### Finding the strain along [0001] under uniaxial stress that gives ZrTiGe2O6 (R3m) a target volume per atom

This workflow looks for the strain along [0001] under uniaxial stress that brings the volume per atom of ZrTiGe2O6 (R3m) to 13.60 Å³, with a tolerance of 0.02 Å³. The calculations use PBE in VASP 6.6.1. Runs are available only at the following settings: -2.4, -1.2, 0, +1.2 and +2.4 %.

The starting point is 0 %, and the result there is 13.66 Å³. Because stretching a crystal usually gives it more volume, and the value so far is too high, the workflow moves to -2.4 %. This run gives 13.46 Å³. A linear estimate from the last two results places the target near -0.7 %. The next run is therefore at -1.2 %, the closest setting available, and it gives 13.56 Å³. The search ends without a setting inside the tolerance. Between -1.2 % and 0 %, two adjacent settings, the result passes through 13.60 Å³, yet neither run is close enough. The nearer one is -1.2 %, giving 13.56 Å³, and a linear estimate puts the target at roughly -0.7 %.